This search goes through 11 crystals of space group P4mm, calculating one minimum direct gap at a time with HSE06 in VASP 6.6.1, until one comes within 0.100 eV of 3.056 eV. Before these calculations, the structures had been relaxed with another method, r2SCAN. The table below lists the mean atomic mass of each candidate, which is already known.

```
candidate	mean atomic mass (u)
LaAg2BiSe2O2	94.20
CaTiPb2O6	59.83
Cs2Mg2SbP	77.86
Rb2Cu2TeSe	84.10
PbZrO3	69.28
Sr2Au2SeSF2	89.78
Ti2GePbO6	47.16
MgTiO3	24.03
HfPbO3	86.74
BaZrTiSnO6	49.11
K2Cu2TeSe	68.64
```

The choice of candidate is guided by earlier results for crystals of space group P4mm, in which a higher mean atomic mass mostly came with a smaller minimum direct gap.

We begin with BaZrTiSnO6. Its minimum direct gap comes out as 3.421 eV. The value lies above the target. We therefore choose a crystal with a higher mean atomic mass, namely CaTiPb2O6 (59.83 u), which gives 3.101 eV. Since this is close enough to 3.056 eV, we have found the crystal and stop here after two runs.